Finding the biaxial strain in the (0001) plane that gives AlN (wurtzite) a chosen band gap

We look for the biaxial strain in the (0001) plane at which AlN (wurtzite) has a band gap of 3.953 eV, within 0.040 eV, using LDA in FLEUR MaX-R8.1. Structure relaxation had been done separately, with PBEsol. Only the settings -2, -1, 0, +1 and +2 % are available for runs.

The search begins with a run at -1 %, which gives 4.343 eV. We are above the target and cannot yet tell which way to move, so we run at 0 %. The result is 4.138 eV.

A linear estimate from the last two runs puts the target near +0.9 %. We run at +1 %, the closest setting available, and get 3.933 eV. That is close enough to the target of 3.953 eV, and the search stops.